# Films with (001) faces: screening by electron affinity

Among 10 films with (001) faces, one with an electron affinity of 1.16 eV within 0.20 eV is sought. r2SCAN calculations in VASP treat one candidate at a time. The geometries were relaxed with PBE prior to these calculations.

The table lists the band gap of every candidate, taken from earlier calculations.

| candidate | crystal structure | film | band gap (eV) |
|---|---|---|---|
| Ge3SeO5(001) | – | 11 Å, Se at the surface | 1.62 |
| Al4GeO8(001) | C2/m | 7.6 Å | 2.24 |
| MgTi2O5(001) | Cmcm | 15.2 Å | 2.56 |
| SrCO3(001) | Pnma | 12.7 Å | 4.44 |
| MgTiN2(001) | Pnma | 7.1 Å | 1.88 |
| MgO(001) | rock salt | 12.7 Å | 4.24 |
| LuN(001) | – | 10 Å, Lu at the surface | 0.73 |
| SiGeO4(001) | P2_1/c | 7.1 Å | 3.65 |
| KF(001) | rock salt | 16.3 Å | 6.00 |
| HfGeO4(001) | I4_1/a | 7.9 Å | 4.00 |

Earlier results for films with (001) faces show that those with a larger band gap mostly have a smaller electron affinity. This trend guides the choice of candidates, and it applies only to films with (001) faces.

First candidate: Ge3SeO5(001), giving 5.01 eV. The next candidate, SrCO3(001), has a larger band gap of 4.44 eV and gives 0.35 eV. Drawing a straight line through the last two results gives a band gap near 3.95 eV. HfGeO4(001), with 4.00 eV, is the closest left and gives 3.91 eV. Linear estimate: a band gap of about 4.34 eV. The nearest remaining candidate, MgO(001) (4.24 eV), gives 1.25 eV. This crystal is the one that was looked for. No further candidates are checked.